At what biaxial strain in the (111) plane does the in-plane stress of CeN (rock salt) reach 2.744 GPa, within 0.300 GPa? To be settled by r2SCAN calculations in GPAW. Possible settings for the runs: -1, -0.5, +0.5 and +1 % only.

First run at +0.5 %: 1.410 GPa.

The result is too low, and more stretching needs more tensile stress. Moved to +1 % accordingly, which gives 2.795 GPa.

That meets the target of 2.744 GPa within tolerance. No further runs needed.